**Strain along [0001] under uniaxial stress needed for a chosen density in Zr3Al3C5 (P6_3/mmc)**

This search uses r2SCAN in the unnamed code to find out at which strain along [0001] under uniaxial stress the density of Zr3Al3C5 (P6_3/mmc) comes to 5.085 g/cm³, within 0.007 g/cm³. Runs can be done only at 0, +1, +2 and +3 %, and at no other settings.

We start at 0 %, which gives 5.132 g/cm³. So far the result is too high, and stretching a crystal usually lowers its density. That points to +1 %, and the run there gives 5.098 g/cm³.

Still not far enough, although the direction was right. At +2 %, the result is 5.064 g/cm³. The search ends without a match. The target of 5.085 g/cm³ falls between the results for the neighbouring settings +1 % and +2 %, and both miss the tolerance. +1 % comes closest with 5.098 g/cm³. Interpolating linearly puts the target at roughly +1.4 %.